Selecting from crystals that contain caesium by formation energy

Calculations with r2SCAN in VASP 6.6.1 are used to search 17 crystals that contain caesium. The target is a formation energy of −0.8909 eV/atom, with a tolerance of 0.0900 eV/atom. One candidate is calculated at a time. Each candidate's volume per atom is available from earlier calculations. These values appear in the table that follows.

```
candidate           structure  volume per atom (Å³)
Cs3RbAu4                Im-3m                 38.13
CsHgIBr2               P4/mmm                 38.05
CsNaNb2O6              P4/mmm                 13.15
CsKScAgCl6              F-43m                 28.01
Cs2SrV4O12             P4/mmm                 18.62
Cs2KAgF6                Fm-3m                 19.50
CsBiF4                   R-3m                 19.80
CsAu2Cl3                 Cmcm                 30.44
Cs4Ni3HgF12              R-3m                 17.00
CsAgMoS4                F-43m                 43.80
Cs4Sn3S3                 Fmm2                 41.43
CsAu3S2                 P-3m1                 30.02
CsBaH3       cubic perovskite                 27.86
Cs4Ge3S3                 Fmm2                 36.93
CsK2NaCl4                Amm2                 32.57
Cs2MgPbBr6             P4/mmm                 36.88
CsAsO2                   Pbcm                 22.64
```

Among crystals that contain caesium, a larger volume per atom mostly goes with a higher formation energy. We use this to guide the search.

We begin with CsNaNb2O6. The result is −2.6263 eV/atom.

The result lies below the target. We therefore turn to a crystal with a larger volume per atom: CsAu2Cl3, at 30.44 Å³. Its value is −0.8316 eV/atom.

With this result the target is met. The search ends here.